At what share of Os replaced by Co does the mean nearest-neighbour distance of Os (hcp) reach 2.629 Å, within 0.010 Å? Calculations with PBEsol in VASP answer this. The available settings are 0, 16.7, 66.7, 83.3 and 100 %. No others can be computed.

Start at 83.3 %. This gives 2.455 Å. The value is too low. One run cannot tell the direction. We try 66.7 % next and get 2.467 Å. That is closer, yet still short of the target. So we continue to 16.7 % and get 2.634 Å. This is within the tolerance. The search ends. The exact value 2.629 Å would fall at roughly 18.2 %, by interpolation between runs.